At which pressure does the lattice parameter a of TiWGe (P-62m) reach 6.976 Å, within 0.005 Å? Calculations with r2SCAN in VASP are used to find out. Results can be obtained at 0, 3, 6 and 12 GPa, but not at intermediate settings.

A first calculation at 0 GPa yields 7.028 Å. The current result is too high, and pressure usually shortens the lattice parameters. This points to 3 GPa as the next setting. The run there gives 7.000 Å.

A linear estimate from the last two results puts the target near 5.6 GPa. The closest setting available, 6 GPa, gives 6.973 Å. This meets the tolerance. The search is complete.